My aim was to find a crystal among 11 films that contain arsenic with a minimum direct gap of 1.5 eV, allowing a deviation of 0.1 eV. Each candidate was calculated separately with PBEsol in GPAW 26.7.0. The following table shows the mean nearest-neighbour distance of the candidates, as known from earlier calculations.

```
candidate          crystal structure    film  mean nearest-neighbour distance (Å)
AlGaInAs3(010)                  Imm2   8.2 Å                                 2.48
KAsF6(11-20)                     R-3  11.1 Å                                 1.90
In6SbAs5(010)                     Cm  19.6 Å                                 2.64
Al2Ga3As5(010)                    Cm   8.1 Å                                 2.45
AlIn2Sb2As(11-20)               P3m1   4.4 Å                                 2.60
Ca2Y2As2C(11-20)               P-6m2   4.2 Å                                 2.55
BiAsO4(001)                   I4_1/a   8.7 Å                                 1.83
LiBeAs(100)                   P4/nmm   3.7 Å                                 2.29
MgGeAs2(110)                   I-42d   4.2 Å                                 2.40
GaAs(110)                zinc blende  16.3 Å                                 2.45
AlInSbAs(11-20)                  R3m   6.5 Å                                 2.55
```

Earlier results for films that contain arsenic show that those with a larger mean nearest-neighbour distance mostly have a smaller minimum direct gap. I used this to guide my choice.

1. For AlGaInAs3(010), the first candidate, I got a minimum direct gap of 1.2 eV.
2. This was too low, so I chose a crystal with a smaller mean nearest-neighbour distance next: MgGeAs2(110), whose mean nearest-neighbour distance is 2.40 Å. It gave 1.2 eV.
3. Because the result was too low, I looked for a smaller mean nearest-neighbour distance and chose LiBeAs(100) at 2.29 Å. I got 1.4 eV.

That meets the target of 1.5 eV within the tolerance, so this is the crystal I wanted, found after three runs.